To find which of 12 crystals of four elements has a minimum direct gap of 5.908 eV within 0.200 eV, calculations with PBE0 in VASP 6.6.1 were carried out candidate by candidate. Prior to these calculations, the structures were relaxed with PBE. Known values of mean atomic mass for the candidates are given in the table.

```
candidate   structure  mean atomic mass (u)
K2CuBiBr6       Fm-3m                  83.0
GaInAsP          P3m1                  72.6
ScGaBN3          P3m1                  27.9
Mg2ZnHgTe4        R3m                 103.1
KNaBi2O6           R3                  57.6
CaTi2PbO6        I4mm                  43.9
BaSrTi2O6       Fm-3m                  41.7
HfCdSi2O7          C2                  41.7
Zr2HfTiO8        Cmm2                  44.7
Y3Sc4InN8          Pm                  42.1
Rb3K3Ag2O2      P-4m2                  62.1
LaTa2AlO8          P2                  54.6
```

Earlier results for crystals of four elements show that those with a higher mean atomic mass mostly have a smaller minimum direct gap. This relation was used to guide the choice of candidates. First, Mg2ZnHgTe4 was calculated, yielding a minimum direct gap of 1.940 eV. This result is too low, so a candidate with a lower mean atomic mass was taken next: LaTa2AlO8, with a mean atomic mass of 54.6 u. It gave 6.035 eV. With this, the sought crystal was found after two runs in total.